# Candidates among crystals of four elements with a prescribed effective electron mass

Sought: a crystal among 13 crystals of four elements whose effective electron mass is 0.197 mₑ, within 0.030 mₑ. The effective electron mass is obtained with PBE in SIESTA 5.4.2, for one candidate at a time. For each candidate, the band gap had already been calculated. These values are collected in the table below.

```
candidate	band gap (eV)
HgPb4SeS4 (Cm)	0.81
ZrSi4GeN8 (R3m)	1.24
Sr2BN2Cl (R-3m)	2.49
La2YAlO6 (P4/mmm)	1.91
Mg2GaCuS4 (I-42m)	1.58
Cs2CuAuO2 (C2/m)	1.44
HfSi2SnO8 (P2_1)	3.34
BaZnSeO (Pm)	1.06
HfTi2Pb3O9 (P4/mmm)	1.65
NaLiTa2O6 (Fm-3m)	2.19
LaScAl2O6 (P-3m1)	3.47
MgCd2HgTe4 (Cm)	0.78
Li2CdSnS4 (Pmn2_1)	1.89
```

Earlier results for crystals of four elements show that those with a larger band gap mostly have a larger effective electron mass. This was used to guide the choice of candidates.

1. NaLiTa2O6 is calculated first. An effective electron mass of 0.400 mₑ is obtained.
2. With the result too high, Mg2GaCuS4 is taken next, as its band gap of 1.58 eV is smaller. It gives 0.214 mₑ.

The target of 0.197 mₑ is matched within the tolerance by this crystal, and the search was closed after two runs.